Aim: among 12 crystals that contain germanium, find one with a minimum direct gap of 1.485 eV, within 0.100 eV. Candidates are calculated one by one with LDA in ABINIT. All crystal structures had been relaxed with another method, PBEsol, before these runs. Known mean atomic mass of the candidates:

```
candidate	mean atomic mass (u)
LiGeBO4 (I-4)	22.05
Si3GeO8 (Pmmm)	23.74
HfGeO4 (Cmmm)	52.52
SiGeO4 (Cmmm)	27.45
HfSi3Ge2N8 (C2)	37.15
Si9Ge (I-4)	32.54
GeO2 (P6_322)	34.88
GeSe (R3m)	75.80
TiPtGe (half-Heusler)	105.19
HfGeO4 (P2_12_12)	52.52
Si3Ge2SnN8 (C2)	32.88
Hf3GeO8 (Pmmm)	61.34
```

For crystals that contain germanium, earlier results suggest that the minimum direct gap is mostly smaller where the mean atomic mass is higher, so the choice follows the mean atomic mass.

The first candidate, SiGeO4, gives 3.025 eV. This is too high. The next candidate should have a higher mean atomic mass. HfGeO4 (Cmmm), at 52.52 u, gives 1.540 eV. This crystal is the one the search was looking for.